A prescribed minimum direct gap for WSiO5 (I4mm) and the pressure required to reach it

The pressure at which the minimum direct gap of WSiO5 (I4mm) attains 3.569 eV, to within 0.005 eV, is to be determined. For this purpose, calculations are carried out with HSE06@PBE using GPAW. The geometries had been obtained in advance by relaxation with PBE. The settings open to calculation are restricted to 0, 1.5, 3 and 6 GPa.

A value of 3.477 eV results from the first run, at 0 GPa. The first run was made at the outermost setting available, and the value it gave lies below the target. Only settings on one side therefore remain, and the next run is made at 3 GPa, which gives 3.522 eV. If the last two runs are joined by a straight line, the target is reached at about 6.1 GPa. The nearest setting that can be used is 6 GPa, where the value is 3.572 eV. This is within the tolerance, and the search ends.

The following table records all of the runs described above, in chronological order.

| pressure (GPa) | minimum direct gap (eV) |
|---|---|
| 0 | 3.477 |
| 3 | 3.522 |
| 6 | 3.572 |